## Screening crystals that contain arsenic by volume per atom

Here the question is which of 9 crystals that contain arsenic has a volume per atom of 23.30 Å³, within 0.40 Å³. To answer it, I calculate the volume per atom with SevenNet-l3i5 in SevenNet 0.13.0, one crystal at a time. As a guide, here is the known mean atomic mass of each candidate.

```
candidate           mean atomic mass (u)
B6Sb3AsP2 (P31m)                      47
Ga4SbAsP2 (I-4)                       67
Li2BiAsF12 (P-1)                      33
Al3InAs2P2 (Fmm2)                     51
Al3Ga2Sb2As3 (R3m)                    69
AlSb3As4 (Pmm2)                       86
GaBSbAs (P3m1)                        69
In2AsP (Pm)                           84
NbAs (rock salt)                      84
```

I choose the next candidate using a trend from earlier results: in crystals that contain arsenic, a higher mean atomic mass mostly comes with a larger volume per atom. I start with AlSb3As4, whose volume per atom comes out as 25.27 Å³. Too high, so the next candidate should have a lower mean atomic mass. I pick In2AsP, with 84 u, which gives 28.03 Å³. With In2AsP the value moved the wrong way, which shows that the mean atomic mass is not the only thing that matters. The search goes on. To bring the value down, I go to a crystal with a lower mean atomic mass: Ga4SbAsP2 (67 u). It gives 23.49 Å³. With this crystal I have found the one with 23.30 Å³, after three runs in all.